Setting the strain along [110] under uniaxial stress so that Pt2Si (I4/mmm) has the required mean nearest-neighbour distance

The mean nearest-neighbour distance of Pt2Si (I4/mmm) is to be brought to 2.478 Å, within 0.001 Å, by choosing the strain along [110] under uniaxial stress. Each run is an r2SCAN calculation in VASP. Restrict the search to -2, -1, 0, +1 and +2 %, since these are the only settings at which runs can be carried out.

A first calculation at 0 % yields 2.473 Å. So far the result is too low, and stretching a crystal usually moves its atoms apart. This points to +1 %, where we obtain 2.476 Å. A straight line through the two latest results meets the target near +1.7 %, so the next run is at +2 %: 2.478 Å. The result agrees with the target of 2.478 Å within the tolerance, so no further runs are needed.